### How the biaxial strain in its plane controls the ionisation energy of PbI2 (single layer)

We want the biaxial strain in its plane at which PbI2 (single layer) has an ionisation energy of 6.25 eV, give or take 0.01 eV. To find it we run WC calculations with GPAW. What we have to work with is a fixed set of settings, namely -1, -0.5, 0, +0.5 and +1 %.

First we try 0 %. That gives 6.31 eV.

Too high, but one run alone doesn't show the direction, so we try +1 % next and get 6.36 eV.

Following a straight line through the last two results lands us near −1.20 %. Running at the closest setting, −1 %, we get 6.25 eV.

So we have hit the target of 6.25 eV within the tolerance, and it took three runs in total.